# Selecting from crystals that contain lead on the basis of mean nearest-neighbour distance

Which of 9 crystals that contain lead has a mean nearest-neighbour distance of 2.0844 Å, within 0.0400 Å? To answer this, the mean nearest-neighbour distance is calculated candidate by candidate at the r2SCAN+rVV10 level using VASP. The candidates and their known values of the mean atomic mass are given in the following table.

| candidate | structure | mean atomic mass (u) |
|---|---|---|
| HfSnPbC | R3m | 129.10 |
| Sn5PbO8 | P-1 | 66.34 |
| SnPbF4 | P4/nmm | 66.98 |
| LiPb | CsCl type | 107.07 |
| Ge2Sn3Pb3C4 | P3m1 | 97.59 |
| PbTe | NiAs type | 167.40 |
| Pb3O4 | P2_1/c | 97.94 |
| GePbC2 | P3m1 | 75.96 |
| Ge2Pb3Se5 | R-3m | 116.17 |

The choice of candidates is guided by the observation, from earlier results for crystals that contain lead, that a higher mean atomic mass tends to coincide with a larger mean nearest-neighbour distance.

For the first candidate, LiPb, the calculated mean nearest-neighbour distance is 3.0473 Å. The result is above the target, so Sn5PbO8, with a lower mean atomic mass of 66.34 u, is calculated next and gives 2.0774 Å. As this matches the target within the tolerance, the crystal sought has been found and the search terminates.